At which biaxial strain in the plane normal to [001] does the shortest interatomic distance of MoS2 (P6_3/mmc) reach 2.404 Å, within 0.001 Å? This is determined by calculations with PBE+D3(BJ) in the unnamed code. Runs are possible only at the following settings: 0, +0.6, +1.8 and +2.4 %.

At +2.4 %, 2.417 Å is obtained.

The value so far is too high. Since stretching a crystal usually moves its atoms apart, the next setting was taken on the side this indicates: +0.6 %, which gave 2.404 Å.

The result lies within the tolerance of the target, so the search was ended after two runs.